This section searches 11 crystals of space group P-3m1 for a Young's modulus of 53.08 GPa, with a tolerance of 6.00 GPa. Each candidate is calculated in turn with PBEsol using Quantum ESPRESSO 7.5.

The volume per atom of the candidates, as obtained in earlier calculations, is summarised in the following table.

<table>
<tr><th>candidate</th><th>volume per atom (Å³)</th></tr>
<tr><td>CdPb2Se3</td><td>26.14</td></tr>
<tr><td>Be2CdN2</td><td>8.86</td></tr>
<tr><td>SrCa2As2</td><td>29.66</td></tr>
<tr><td>SrIn2H2</td><td>18.71</td></tr>
<tr><td>SrGa2H2</td><td>14.99</td></tr>
<tr><td>Ga3NiRu2</td><td>12.88</td></tr>
<tr><td>SrCa2S3</td><td>23.70</td></tr>
<tr><td>Mg3P2</td><td>19.21</td></tr>
<tr><td>SrCa2Se3</td><td>26.71</td></tr>
<tr><td>La2Se3</td><td>28.87</td></tr>
<tr><td>Cs2PdC2</td><td>28.18</td></tr>
</table>

Within crystals of space group P-3m1, earlier results link a larger volume per atom to a smaller value of Young's modulus in most cases. The candidates are chosen accordingly.

The calculation for SrCa2Se3, taken first, yields 80.05 GPa. This result is too high, so the next candidate has a larger volume per atom: SrCa2As2, with 29.66 Å³. It gives 55.04 GPa. This is the crystal that was looked for, and the search ends.